**Identifying a crystal with a given minimum optical phonon frequency among crystals that contain indium**

For 13 crystals that contain indium, the minimum optical phonon frequency is computed candidate by candidate with PET-OMAD-S+D3(BJ) in UPET 0.3.1 until one reaches 51.41 cm⁻¹ within 4.00 cm⁻¹. The bulk modulus of the candidates, known from previous calculations, is listed below.

```
candidate,structure,bulk modulus (GPa)
Al3In2As4P,Imm2,69.1
GaInSb2,P3m1,48.6
Al2In5As6N,Imm2,70.1
YSc2InN4,I-4m2,186.7
InAs3Se3S3,R3m,51.1
InAs,wurtzite,58.5
YSc2InN4,P4mm,192.1
Ga6InN7,R3m,176.9
Al3InSb2As2,C2,59.5
YSc2InN4,Cmmm,193.9
Al2In4B2Sb3As5,P1,65.1
ScGa2In3P6,Cm,71.8
In5BiSb4,R3m,41.8
```

Candidates are ordered using a trend found earlier for crystals that contain indium, in which a higher bulk modulus mostly goes with a higher minimum optical phonon frequency.

Initial candidate: InAs3Se3S3, with 24.48 cm⁻¹. The result is too low. Next is a crystal with a higher bulk modulus: ScGa2In3P6, with 71.8 GPa. It gives 35.49 cm⁻¹. The value falls short of the target. Ga6InN7, whose bulk modulus is higher at 176.9 GPa, is calculated next. It gives 52.84 cm⁻¹. This crystal is therefore identified as the one sought, and no further candidates are examined.